**Finding the biaxial strain in the (110) plane that gives SiC (zinc blende) a chosen phonon-limited electron mobility at 300 K normal to the strained plane**

We want the biaxial strain in the (110) plane that brings the phonon-limited electron mobility at 300 K normal to the strained plane of SiC (zinc blende) to 2050 cm²/(V s). A deviation of up to 30 cm²/(V s) is accepted. The runs use PBEsol, in Quantum ESPRESSO. For the mobility, the bands were fitted to HSE06 in VASP, and the electron–phonon couplings come from a GGA in Quantum ESPRESSO. Only a fixed set of settings is allowed: 0, +1, +2 and +3 %.

Run one, at +1 %, returns 1715 cm²/(V s).

The value is below the target. To find out which way to move, we add a run at 0 %. This gives 2070 cm²/(V s).

That is close enough to 2050 cm²/(V s). The search stops after two runs.